**Finding a crystal with a given effective electron mass among crystals that contain carbon**

This record follows a search through 8 crystals that contain carbon for an effective electron mass of 0.60 mₑ, within 0.04 mₑ. Each candidate is calculated in turn with PBE+D3(BJ), using VASP 6.6.1. The structures used here are not relaxed with the same method. They were relaxed earlier with PBE.

We already have the band gap of every candidate from earlier calculations. These values are:

```json
[
  {"candidate": "Na4GeCS6", "structure": "Cm", "band gap (eV)": 1.29},
  {"candidate": "SiCO4", "structure": "C222_1", "band gap (eV)": 6.26},
  {"candidate": "Si3GePb4C8", "structure": "I-4m2", "band gap (eV)": 0.84},
  {"candidate": "Si4SnC5", "structure": "I-4m2", "band gap (eV)": 1.14},
  {"candidate": "K4GeCS6", "structure": "P-62m", "band gap (eV)": 1.57},
  {"candidate": "SiGe3Pb4C8", "structure": "I-4m2", "band gap (eV)": 0.48},
  {"candidate": "Si4SnC5", "structure": "P3m1", "band gap (eV)": 0.62},
  {"candidate": "Si5SnC6", "structure": "P31m", "band gap (eV)": 2.47}
]
```

Among crystals that contain carbon, a larger band gap has mostly gone with a larger effective electron mass in earlier results. We use this to pick the next candidate.

1. Starting with Si5SnC6, we obtain 0.40 mₑ.
2. Since the value falls short of the target, SiCO4 was taken next because of its larger band gap of 6.26 eV. The result is 0.57 mₑ.

So this is the crystal that was looked for, and no further candidates need to be checked.